### Selecting from crystals of space group P2_1/m by longitudinal speed of sound

The aim is to find, among 9 crystals of space group P2_1/m, a crystal whose longitudinal speed of sound is within 0.100 km/s of 6.628 km/s. Each candidate is calculated in turn with MACE-MPA-0 in MACE 0.3.16.

The mean nearest-neighbour distance of each candidate, known from earlier calculations, is listed below.

| candidate | mean nearest-neighbour distance (Å) |
|---|---|
| Pd2SiGe | 2.48 |
| CdPb3Te2Se2 | 3.05 |
| ZrHfNbN3 | 2.22 |
| MnMoS3 | 2.34 |
| YCdBrO2 | 2.33 |
| VCo2NiSi2 | 2.31 |
| ZrHfPdP | 2.58 |
| Ni2SiGe | 2.31 |
| Pt2SiGe | 2.46 |

Earlier results for crystals of space group P2_1/m show that those with a larger mean nearest-neighbour distance mostly have a lower longitudinal speed of sound, which guides the choice.

Pt2SiGe comes first and gives 4.388 km/s. A smaller mean nearest-neighbour distance should raise the result, so ZrHfNbN3 (2.22 Å) is calculated next, giving 6.606 km/s. The search therefore ends here, with this crystal as the one sought.